Selection among crystals that contain nitrogen by shear modulus

Among 9 crystals that contain nitrogen, one with a shear modulus of 42.8 GPa is sought. The tolerance is 5.0 GPa. Calculations run one by one with MACE 0.3.16 and MACE-MPA-0.

The following table shows the formation energy for each candidate. The values come from earlier calculations.

```json
[
  {"candidate": "HfTi3NbN5 (Imm2)", "formation energy (eV/atom)": -1.622},
  {"candidate": "Ti4VCN4 (Immm)", "formation energy (eV/atom)": -1.521},
  {"candidate": "Hf4TaNb2VN8 (Fmm2)", "formation energy (eV/atom)": -1.420},
  {"candidate": "TiMoN2 (P4/mmm)", "formation energy (eV/atom)": -0.984},
  {"candidate": "Ge2PNO (Cc)", "formation energy (eV/atom)": -0.431},
  {"candidate": "AlIn5PN5 (P3m1)", "formation energy (eV/atom)": -0.115},
  {"candidate": "YAlN2 (P4/mmm)", "formation energy (eV/atom)": -1.034},
  {"candidate": "AlGa3P2N2 (Cmm2)", "formation energy (eV/atom)": -0.390},
  {"candidate": "NaLi2C3N3O3 (Cm)", "formation energy (eV/atom)": -1.101}
]
```

The choice of candidate follows a rule for crystals that contain nitrogen. In earlier results, a higher formation energy mostly came with a lower shear modulus. For AlIn5PN5, the first candidate, the shear modulus is 35.6 GPa. This is below the target. The next candidate should have a lower formation energy. The choice is AlGa3P2N2 (-0.390 eV/atom), which gives 40.1 GPa. With this result the search is complete after two runs. This crystal is the answer.